At what strain along [010] under uniaxial stress does the density of Nb3MoN4 (Pmm2) come to 8.122 g/cm³, within 0.009 g/cm³? This is answered by calculations with PET-OMat-S, carried out in UPET 0.3.1. The settings covered by the runs are 0, +1.5, +3 and +4.5 %. No other settings can be checked with this data.

At 0 %, the first calculation gives 8.236 g/cm³. So far the value is too high. It is known that stretching a crystal usually lowers its density. This points to +3 % as the next setting, and the run there gives 8.119 g/cm³. This is within the tolerance, and the search ends after two runs.